This search looks for the biaxial strain in its plane that brings the electron affinity of HfSe2 (single layer) to 4.872 eV, within 0.010 eV, using PBE+SOC in GPAW. Geometries come from an earlier relaxation with PBEsol. Calculations are available at 0, +1, +2 and +4 % and at no other settings.

Run one is at 0 % and gives 4.943 eV. The first run used an extreme setting and gave a value that is too high, so only settings on one side remain. Next is +1 %, which gives 4.917 eV. Following a straight line through the last two runs, about +2.7 % should hit the target. At +2 %, the nearest setting available, the result is 4.891 eV. Right direction, but too short a step. Going further, to +4 %, gives 4.841 eV. Neither +2 % nor +4 % is within the tolerance, although 4.872 eV falls between their results and no available setting lies between them. Best: +2 %, 4.891 eV. Interpolating linearly gives about +2.8 %.